What share of N replaced by Se puts the gap between filled and empty levels of MgSiN2 (Pna2_1) at 1.340 eV? Within 0.100 eV is good enough. We try settings one by one with HLE17 in VASP. One thing to know: the crystal structures came from an earlier relaxation with HSE06. We can't pick any setting we like. We can run at 0, 3.12, 6.25 and 12.5 %, and only there.

Let's begin at 3.12 %. We get 1.692 eV. That's too high. One run doesn't tell us which way to go. So we try 0 % next. It gives 4.817 eV. That moved us away from the target. So next is 6.25 %, on the other side. We get 1.320 eV. That is inside the tolerance. We end the search after three runs.